### Finding the pressure that sets the lattice parameter a of Ga3InAs2N2 (Pm)

This search finds the pressure for which the lattice parameter a of Ga3InAs2N2 (Pm) equals 5.97 Å within 0.01 Å. Calculations: PBE, VASP 6.6.1. We can only run the calculations at 0, 4, 8 and 12 GPa.

The first run, at 0 GPa, gives 6.17 Å.

Because pressure usually shortens the lattice parameters, a result that is too high calls for a move toward 8 GPa. That run gives 6.03 Å.

From the last two runs, a straight line hits the target at roughly 11.4 GPa. At 12 GPa, the closest setting, the result is 5.98 Å.

The result meets the tolerance. We stop here.